**Finding the pressure that gives HfN (rock salt) a target Fermi velocity**

We looked for the pressure that brings the Fermi velocity of HfN (rock salt) to 11.369 ×10⁵ m/s (tolerance 0.010 ×10⁵ m/s), calculating with LDA in VASP 6.6.1. Only 0, 1.5, 3 and 4.5 GPa can be used as settings for the runs.

At 0 GPa the result is 11.303 ×10⁵ m/s. Starting from an extreme setting gave a value below the target. That leaves only the settings on one side, and 1.5 GPa comes next, at 11.352 ×10⁵ m/s. Since the last step did not go far enough, we went on to 3 GPa. It gives 11.400 ×10⁵ m/s. 11.369 ×10⁵ m/s falls between the results for 1.5 GPa and 3 GPa, two adjacent settings, but neither result is within the tolerance, so no setting qualifies. The best is 1.5 GPa, with 11.352 ×10⁵ m/s. A straight line between them meets the target at roughly 2.0 GPa.

For reference, the table below gives every run in the order it was made.

```
pressure (GPa)  mean Fermi velocity (×10⁵ m/s)
0                                       11.303
1.5                                     11.352
3                                       11.400
```